The density across crystals of space group P4/mmm: finding a match

In this exercise we look among 10 crystals of space group P4/mmm for one with a density of 14.901 g/cm³, within 0.200 g/cm³. The density is calculated for one candidate at a time with SevenNet-l3i5 in SevenNet. Below you find the mean atomic mass of each candidate, taken as known before the search starts.

| candidate | mean atomic mass (u) |
|---|---|
| TiNbRu2 | 86 |
| Mn2GaNiN | 50 |
| AgPt | 151 |
| TiInP2 | 56 |
| CoRh | 81 |
| NaLaSn2O6 | 50 |
| Sr2FeNiO6 | 39 |
| La2ZnSiO6 | 47 |
| La2MgGeO6 | 47 |
| NbCo2Ru | 78 |

Among crystals of space group P4/mmm, earlier results show that the density is mostly higher when the mean atomic mass is higher, which gives us a sensible order in which to test the candidates. Our first choice is TiNbRu2. Its density is 9.275 g/cm³. Because the value is below the target, we look for a higher mean atomic mass and take AgPt (151 u). Its result is 14.973 g/cm³. The search among the crystals is complete, since this one meets the target of 14.901 g/cm³.